The aim was to find the biaxial strain in the (0001) plane at which SrCaF4 (R-3m) has a band gap of 9.214 eV, to within 0.020 eV, using B3LYP calculations in VASP. The crystal structures had been relaxed beforehand with PBEsol. Calculations are available only at -1.5, 0, +1.5 and +3 %, so the answer is limited to these settings.

We started at 0 %, which gives 9.377 eV. As the result is too high and the direction is not yet known, a second run at -1.5 % followed, giving 9.483 eV. A straight line through the last two runs reaches the target at about +2.3 %. The nearest available setting is +3 %, which gives 9.167 eV. Between 0 % and +3 % the value passes the target, so +1.5 % is chosen next. The result is 9.274 eV. No setting meets the tolerance. The target of 9.214 eV lies between the results at the neighbouring settings +1.5 % and +3 %, but neither is close enough. The nearest is +3 %, with 9.167 eV, and a straight line between the two results reaches the target at about +2.3 %.